To find a surface energy of 1.61 J/m² within 0.04 J/m² among 8 films with (001) faces that contain cobalt, the candidates are calculated one by one with CHGNet 0.3.0 in the chgnet package. The table below lists the mean nearest-neighbour distance of every candidate, taken from earlier calculations.

```
candidate     crystal structure    film  mean nearest-neighbour distance (Å)
CoSi(001)                 P2_13   8.9 Å                                2.291
Co(001)                     fcc   3.5 Å                                2.365
CoNi(001)                 Fd-3m   3.5 Å                                2.408
CoS2(001)                  Pa-3   8.1 Å                                2.166
Co3Ir2(001)                Immm  12.9 Å                                2.439
Co2SiGe(001)               P2_1   9.0 Å                                2.310
CoNiAs2(001)               Pnnm   9.1 Å                                2.346
Co2Si(001)                 Pnma  13.9 Å                                2.288
```

Within films with (001) faces that contain cobalt, earlier results link a larger mean nearest-neighbour distance to a higher surface energy in most cases. The candidates are chosen accordingly.

The calculation for Co3Ir2(001), taken first, yields 2.16 J/m².

Too high a value calls for a smaller mean nearest-neighbour distance, so Co(001) (2.365 Å) follows. It gives 1.64 J/m².

This crystal matches the target 1.61 J/m², so the search stops here after two runs.